### Candidate search for a given ionisation energy among films with (11-20) faces

Target: an ionisation energy of 6.405 eV, within 0.090 eV, among 13 films with (11-20) faces. Candidates are calculated one at a time with HSE06 in VASP. Geometry relaxation was done separately, with PBE.

Band gap from earlier calculations, by candidate:

```
candidate	crystal structure	film	band gap (eV)
K2HCl(11-20)	R-3m	8.6 Å	3.767
Al2InSb2As(11-20)	P3m1	6.6 Å	0.775
Mg2SeS(11-20)	P3m1	10.3 Å	3.894
GaInAs2(11-20)	P3m1	8.4 Å	1.749
MgZnO2(11-20)	P3m1	9.9 Å	3.666
Al4TeC2S(11-20)	–	7 Å, S at the surface	1.820
Si2GeSn(11-20)	P3m1	8.2 Å, H-capped	2.033
In2SbAs(11-20)	R3m	9.1 Å	1.216
AlIn2As3(11-20)	P3m1	4.3 Å	2.346
Cd2SeS(11-20)	R3m	6.4 Å	2.514
KCaCO3F(11-20)	P-6m2	12.9 Å	5.510
SnPb2Se2S(11-20)	P3m1	8.6 Å	1.540
Mg3Bi2(11-20)	P-3m1	9.4 Å	0.465
```

Guide for the choice: in earlier results on films with (11-20) faces, those with a larger band gap mostly had a higher ionisation energy.

The search begins with Mg2SeS(11-20), which gives 6.894 eV. Above target. MgZnO2(11-20), whose band gap is smaller at 3.666 eV, gives 6.918 eV. Against the rule of thumb, MgZnO2(11-20) lies further from the target. So band gap does not decide alone. The search goes on. A candidate with a smaller band gap should bring the value down. The next one is AlIn2As3(11-20), whose band gap is 2.346 eV, and it gives 5.714 eV. By a linear estimate from the last two results, the target lies at about 3.104 eV in band gap. Next is Cd2SeS(11-20) (2.514 eV): 6.361 eV. This crystal satisfies the search for 6.405 eV. Total: four runs.